Using PBEsol in the unnamed plane-wave code, we calculate the minimum optical phonon frequency of 15 crystals of four elements one by one until one reaches 133.95 cm⁻¹, within 5.00 cm⁻¹.

For each candidate, the bulk modulus is already known from previous calculations:

```
candidate    structure  bulk modulus (GPa)
TiNb2CN2        I4/mmm               295.4
Zn5HgTe3Se3       P3m1                53.1
TiTaNb2C4       P4/mmm               316.0
AlGa3P2N2           Cm               120.0
Ni2Ir2SiGe        P4mm               248.4
NbGaRhRu          P4mm               232.2
Al4Co2CuRu      I4/mmm               183.7
TiCuAgRu         I-4m2               186.9
Al2Ga4SbAs5         Pm                64.9
AlGa2In2Sb5        R3m                47.4
HfZn2SiO6           R3               220.6
Zr2HfCN2          P3m1               261.7
HfTaWC3           Imm2               327.1
AlGa3InAs5         R3m                65.8
AlGa3PN3            Cm               147.8
```

Earlier data on crystals of four elements show a tendency that helps here. Those with a higher bulk modulus mostly also have a higher minimum optical phonon frequency, and the next candidate is chosen accordingly.

The search starts with HfZn2SiO6, which gives 61.13 cm⁻¹.

Because this is too low, we try TiTaNb2C4, which has a higher bulk modulus (316.0 GPa), and obtain 179.56 cm⁻¹.

A straight line through the last two results puts the target at a bulk modulus of about 279.3 GPa. Of the candidates left, TiNb2CN2 comes nearest (295.4 GPa), and it gives 135.52 cm⁻¹.

This crystal meets the target of 133.95 cm⁻¹, and the search stops after three runs.